At which biaxial strain in the (001) plane does the minimum direct gap of LiCr4AsO8 (I-4m2) reach 0.79 eV, within 0.01 eV? We answer this with PBEsol calculations in VASP. The available runs cover -1, -0.5, 0, +0.5 and +1 % and no other settings.

The search begins at -1 %, which gives 0.94 eV.
Run one was made at the edge of the available settings. Its value was too high, which leaves settings on one side only. Setting -0.5 % comes next and gives 0.90 eV.
A straight line through the last two runs reaches the target at about +0.88 %. The nearest available setting is +1 %, which gives 0.76 eV.
A linear estimate from the last two runs puts the target near +0.68 %. We run at +0.5 %, the closest available setting, and obtain 0.81 eV.
Neither +0.5 % nor +1 % meets the tolerance, although the target of 0.79 eV lies between their results and the two settings are neighbours. The closest result is 0.81 eV, from +0.5 %. Drawing a straight line between both results gives about +0.70 % for the target.